Tuning the density of MgCo6Ge6 (P6/mmm) by strain along [11-20] under uniaxial stress

Calculations with PBEsol in VASP were used to locate the strain along [11-20] under uniaxial stress at which the density of MgCo6Ge6 (P6/mmm) came to 8.179 g/cm³, within 0.010 g/cm³. Only the settings 0, +1.2, +2.4 and +3.6 % were available for the calculations.

The search began at +2.4 %, which gave 8.095 g/cm³. It is known that stretching a crystal usually lowers its density. As the current value was too low, 0 % was tried next and yielded 8.208 g/cm³. The target lay between the results at 0 % and +2.4 %, so the next run was made at +1.2 %, between them. It gave 8.152 g/cm³. The results for 0 % and +1.2 %, adjacent among the available settings, enclosed the target of 8.179 g/cm³, but both missed the tolerance. With 8.152 g/cm³, +1.2 % was the closer of the two. A linear estimate between them located the target near +0.6 %.